The task is to find, among 10 crystals that contain hafnium, one with a formation energy of −0.5054 eV/atom within 0.1000 eV/atom. Candidates are calculated one by one with r2SCAN in GPAW. Each candidate's mean nearest-neighbour distance, as found in earlier calculations, appears in the table below.

| candidate | structure | mean nearest-neighbour distance (Å) |
|---|---|---|
| Zr2HfSiO8 | Immm | 1.917 |
| HfV4C3 | P6_3/mmc | 2.155 |
| HfNi2Sn | Heusler | 2.697 |
| ZrHf2O6 | Immm | 2.191 |
| Hf2TaC3 | Immm | 2.272 |
| Hf3C2 | P6_3/mmc | 2.243 |
| HfMo2N3 | P-6m2 | 2.208 |
| BaSrHfGeO6 | F-43m | 2.117 |
| HfWO5 | Pmc2_1 | 1.843 |
| Zr2HfTiS8 | C2/m | 2.495 |

Earlier results for crystals that contain hafnium show that those with a larger mean nearest-neighbour distance mostly have a higher formation energy. This guides the choice among the candidates.

1. The calculation for BaSrHfGeO6 comes first and yields −3.0359 eV/atom.
2. The result is too low. A crystal with a larger mean nearest-neighbour distance follows, HfNi2Sn at 2.697 Å, and gives −0.4795 eV/atom.

This is the crystal that was looked for, and the search stops here.